For W3MoO12 (Pmm2), the goal is a volume per atom of 13.88 Å³, with a tolerance of 0.02 Å³. The setting to vary is the biaxial strain in the (010) plane, and each run is an r2SCAN calculation in VASP. The available runs cover -1, -0.5, 0, +0.5 and +1 % and nothing in between.

The first run, at 0 %, gives 14.03 Å³. The value so far is too high. Since stretching a crystal usually gives it more volume, the next setting to try is -1 %, which gives 13.87 Å³. With the target reached within the tolerance, no further runs are needed. In total the search took two runs. Exactly 13.88 Å³ would lie at about -0.937 %, judging by interpolation between the runs.